Which of 11 crystals of space group I4/mcm has a maximum zone-centre phonon frequency without LO shift of 200.24 cm⁻¹, within 20.00 cm⁻¹? The maximum zone-centre phonon frequency without LO shift is calculated for one candidate at a time, with SevenNet-l3i5 in SevenNet 0.13.0.

Below, the mean nearest-neighbour distance of each candidate is given as found in earlier calculations.

<table>
<tr><th>candidate</th><th>mean nearest-neighbour distance (Å)</th></tr>
<tr><td>Al5Ru</td><td>2.570</td></tr>
<tr><td>W5SiB2</td><td>2.328</td></tr>
<tr><td>NaO3</td><td>1.674</td></tr>
<tr><td>Th2Tl</td><td>3.213</td></tr>
<tr><td>InTlSe2</td><td>2.861</td></tr>
<tr><td>In2Ni</td><td>2.725</td></tr>
<tr><td>LaLuO3</td><td>2.225</td></tr>
<tr><td>Ba3HfO5</td><td>2.318</td></tr>
<tr><td>WAs2</td><td>2.548</td></tr>
<tr><td>InTlTe2</td><td>3.058</td></tr>
<tr><td>YAlO3</td><td>1.984</td></tr>
</table>

For crystals of space group I4/mcm, earlier results suggest that the mean nearest-neighbour distance and the maximum zone-centre phonon frequency without LO shift tend to move in opposite directions. Candidates with a larger mean nearest-neighbour distance are therefore expected to have a lower maximum zone-centre phonon frequency without LO shift.

For WAs2, the first candidate, the calculated maximum zone-centre phonon frequency without LO shift is 236.61 cm⁻¹.

This is too high, so a crystal with a larger mean nearest-neighbour distance is tried next: Al5Ru, whose mean nearest-neighbour distance is 2.570 Å. It gives 398.46 cm⁻¹.

Against expectation, Al5Ru gives a value further from the target, so the mean nearest-neighbour distance is only part of the picture. The search continues. To bring the value down, the search moves to a larger mean nearest-neighbour distance. With 2.725 Å, In2Ni is chosen, and it gives 192.04 cm⁻¹.

This crystal is the one that was looked for, and the search ends here.